**Finding the strain along [100] under uniaxial stress at which CaZn2Cu3 (Cmmm) reaches a given transverse strain**

Consider CaZn2Cu3 (Cmmm). Calculations with PBEsol in VASP are used to find the strain along [100] under uniaxial stress at which its transverse strain equals 0.85 %, to within 0.08 %. Runs are available only at -3, -1.5, +1.5 and +3 %, and no intermediate settings may be used.

Our first run is made at +3 %, and it gives -0.76 %.

At this stage the value is too low. It is known that a crystal that is stretched in one direction usually shrinks across it, and so the setting -1.5 % should bring the value closer to the target. The run gives 0.41 %.

From a linear estimate through the last two runs, the target should lie near -3.2 %. The closest setting on offer is -3 %, which gives 0.86 %.

That is close enough to 0.85 % to meet the tolerance, and the search is therefore finished.